## Finding the thickness of a film with (11-20) faces that gives MgZnO2 (P3m1) a chosen mean nearest-neighbour distance

The aim is to find the thickness of a film with (11-20) faces at which MgZnO2 (P3m1) has a mean nearest-neighbour distance of 1.9265 Å, within 0.0003 Å. The runs use SevenNet-l3i5+D3(BJ) in SevenNet 0.13.0. Runs can be made at 4.9, 6.5, 8.2 and 9.8 Å only.

The first run, at 9.8 Å, gives 1.9440 Å. A result that is too high at an extreme setting leaves settings on one side only. The search therefore continued with 6.5 Å. This run gave 1.9265 Å. This is close enough to the target. The search took two runs in all.